Question: which of 16 point defects in crystals that contain selenium has a substitution energy of 4.12 eV, within 0.20 eV? The substitution energy is calculated for one candidate at a time with optB88-vdW in CP2K.

Known values of the change in volume per atom, from earlier calculations, are as follows.

| candidate | crystal structure | defect | change in volume (%) |
|---|---|---|---|
| Ge2SnTe2Se | P3m1 | Ga-doped, cell of 24 atoms | -0.533 |
| W3MoTe2Se6 | Pmm2 | Sb-doped, cell of 24 atoms | -0.005 |
| PtSnSe4 | P-3m1 | W-doped, cell of 24 atoms | -2.536 |
| HfTaSe4 | P-3m1 | S-doped, cell of 24 atoms | -0.792 |
| Sb2TeSe2 | R3m | S-doped, cell of 35 atoms | -0.501 |
| Hf2SeS3 | P3m1 | In-doped, cell of 24 atoms | 0.062 |
| W3MoTe4Se4 | Pm | As-doped, cell of 24 atoms | -3.373 |
| PbSe | rock salt | S-doped, cell of 32 atoms | -0.595 |
| ZrTiSe4 | P2/m | Bi-doped, +2.4% biaxial strain in the (100) plane, cell of 24 atoms | 0.294 |
| TaWTe2Se2 | P3m1 | Cl-doped, cell of 24 atoms | -1.345 |
| SnSe2 | CdI2 type | Ir-doped, cell of 27 atoms | -3.572 |
| PtSn2Se5S | P3m1 | As-doped, cell of 36 atoms | -0.234 |
| PdTeSe | P3m1 | C-doped, cell of 27 atoms | -1.271 |
| Hf2TeSe2S | P3m1 | As-doped, cell of 24 atoms | -1.539 |
| WMoTeSe3 | Cm | As-doped, cell of 24 atoms | -0.591 |
| Cd3Hg2Te3Se2 | R3m | Bi-doped, cell of 30 atoms | 0.483 |

Within point defects in crystals that contain selenium, the change in volume per atom and the substitution energy have tended to rise together: those with a larger change in volume per atom mostly have a higher substitution energy. This informs the choice.

1. First up is As-doped Hf2TeSe2S, at 0.82 eV.
2. Too low. Moving to a larger change in volume per atom, the next candidate is Bi-doped ZrTiSe4 (0.294 %), which gives 4.18 eV.

Result within tolerance: Bi-doped ZrTiSe4, with 4.18 eV. Runs made: two runs.